### The strain along [100] under uniaxial stress at which MgZnCdO3 (Imm2) attains a prescribed volume per atom

The target is a volume per atom of 13.775 Å³ for MgZnCdO3 (Imm2), with a tolerance of 0.010 Å³. The strain along [100] under uniaxial stress is varied between runs, each calculated with PBE in VASP. At settings other than -3, -1.5, 0, +1.5 and +3 %, no runs could be done.

At 0 %, the first calculation yields 13.720 Å³. The current result is too low, and stretching a crystal usually gives it more volume. This fixes the side on which the next setting is chosen. At +3 % the calculation gives 13.814 Å³. A straight line through the last two runs reaches the target at about +1.8 %. The nearest available setting is +1.5 %, which gives 13.774 Å³. The deviation from the target is now within the tolerance, and the search is concluded.